## Determination of the biaxial strain in the (10-10) plane at which AlN (wurtzite) attains a specified mean nearest-neighbour distance

The biaxial strain in the (10-10) plane at which the mean nearest-neighbour distance of AlN (wurtzite) reaches 1.8662 Å, within 0.0020 Å, is sought. It is determined by calculations with PET-OMat-S+D3(BJ) in UPET 0.3.1. Runs are limited to the following settings: -3.6, -2.4, -1.2 and 0 %.

The first run, at -3.6 %, gives 1.8576 Å.
So far the value is too low. It is known that stretching a crystal usually moves its atoms apart, and the search is therefore moved to -2.4 %, where 1.8671 Å results.
Agreement with the target within the tolerance is reached, and the search is closed, two runs having been made.
Interpolating between the runs, a value of exactly 1.8662 Å is expected at about -2.51 %.